Among 10 crystals of four elements, we looked for a crystal whose formation energy came to -0.601 eV/atom, to within 0.100 eV/atom, running revTPSS in VASP for one candidate at a time. Here is the volume per atom for each candidate, as known from earlier calculations.

```
candidate            volume per atom (Å³)
VCd2SbAs4 (Pmm2)                     26.8
In4SbAs2P (Pmm2)                     29.4
ZrTiPb2O6 (P4/mmm)                   13.4
Sr2NbAlO6 (I4/m)                     12.1
LaScAl2O6 (P-3m1)                    12.0
Nb4Co4SiGe3 (P-43m)                  14.8
ZrTiSiGe (Pmmm)                      16.6
K2TaBiO6 (P4/mmm)                    13.9
Hf2SiSnO8 (I-4m2)                    12.0
Cs2NaAlH6 (Fm-3m)                    15.5
```

The choice was guided by earlier results for crystals of four elements, where those with a larger volume per atom mostly also had a higher formation energy. We picked Hf2SiSnO8 to start with, and it came out at -2.753 eV/atom. That was too low, so the next crystal had a larger volume per atom. It was VCd2SbAs4, with 26.8 Å³, and it gave 0.134 eV/atom. With the result above the target, we chose Cs2NaAlH6, which had a smaller volume per atom at 15.5 Å³, and got -0.331 eV/atom. The value was too high. Next came K2TaBiO6, a crystal with a smaller volume per atom (13.9 Å³), and it gave -1.837 eV/atom. From the last two results, a straight line gave about 15.2 Å³ as the volume per atom to aim for. Among the remaining crystals Nb4Co4SiGe3 was closest, at 14.8 Å³, and it gave -0.572 eV/atom. So this was the crystal we had been looking for.